**Tuning Sc2PBr (P4/mmm) to a wanted density by varying the pressure**

We want the pressure at which Sc2PBr (P4/mmm) has a density of 4.804 g/cm³, give or take 0.030 g/cm³. The runs below use rSCAN in VASP. The choice is limited to 0, 4, 8 and 12 GPa, so any answer has to be one of those.

I started at 0 GPa, which gives 4.453 g/cm³. At this point the result is too low. The physics helps here: pressure raises the density. So 8 GPa is the sensible next step, and it returns 4.819 g/cm³. The result is within the tolerance around the target, which ends the search after two runs.